Which of these 11 crystals that contain sulfur comes to a maximum zone-centre phonon frequency without LO shift of 280.1 cm⁻¹ within 20.0 cm⁻¹? Candidates are taken one at a time, with PBEsol calculations in VASP.

From earlier work, the volume per atom of each candidate is as follows.

| candidate | volume per atom (Å³) |
|---|---|
| Ag2PbS2 (P-3m1) | 21.3 |
| BaCuSF (P4/nmm) | 18.2 |
| GeS2 (I-42d) | 23.3 |
| MgPbS2 (R3m) | 27.7 |
| LiCSN (P6_3mc) | 20.3 |
| Al2CS (I-42d) | 15.2 |
| BaSn2PbS4 (C2/m) | 26.4 |
| Pb3SeS2 (Immm) | 26.6 |
| CdHgS2 (R3m) | 25.2 |
| Be4CdSe3S2 (I-4m2) | 17.6 |
| Zn2BeSeS2 (I-4m2) | 18.4 |

For crystals that contain sulfur, earlier data show a lower maximum zone-centre phonon frequency without LO shift mostly accompanying a larger volume per atom. That trend informs which candidate comes next.

The first candidate is BaSn2PbS4, and its maximum zone-centre phonon frequency without LO shift comes out as 229.4 cm⁻¹. As the result is below the target, the next candidate should have a smaller volume per atom. GeS2, at 23.3 Å³, comes out at 396.1 cm⁻¹. Linear estimate from the last two results: a volume per atom of about 25.5 Å³. The closest remaining candidate is CdHgS2, at 25.2 Å³, which gives 291.3 cm⁻¹. CdHgS2 meets the target with 291.3 cm⁻¹, after three runs in all.